**Dependence of the uniaxial stress of FeCuPt2 (Pmmm) on strain along [010] under uniaxial stress**

The question addressed here is at which strain along [010] under uniaxial stress the uniaxial stress of FeCuPt2 (Pmmm) comes to -0.71 GPa within 0.08 GPa. Calculations with CHGNet 0.3.0 in the chgnet package provide the answer. Calculations are available only at the settings -2, -1, +1 and +2 %.

A first calculation at -1 % yields -0.34 GPa.

Physical reasoning fixes the next step. The present value is too high, and more stretching needs more tensile stress, so the search continues with -2 %, giving -0.68 GPa. The target of -0.71 GPa is thereby met within the tolerance, and the search ends after two runs.